Problem: find one of 9 crystals of two elements with a density of 7.98 g/cm³, allowing 0.30 g/cm³. Calculations use SevenNet-l3i5 in SevenNet 0.13.0, one candidate at a time. The table lists the known mean atomic mass of every candidate.

```
candidate   structure  mean atomic mass (u)
Si7C               Cm                    26
Li2C3            C2/m                    10
FeN         rock salt                    35
Sc3Tl      Cu3Au type                    85
CuRu          WC type                    82
HoAs        rock salt                   120
AlMo3            Immm                    79
GaPd3      Cu3Au type                    97
Pt2Si            Pnma                   139
```

Among crystals of two elements, a higher mean atomic mass mostly goes with a higher density, according to earlier results. The search uses this rule.

A first calculation, for Sc3Tl, yields a density of 6.08 g/cm³.

The result falls short of the target. We therefore choose HoAs, whose mean atomic mass is higher (120 u), and obtain 8.16 g/cm³.

This crystal is the one sought, and the search ends.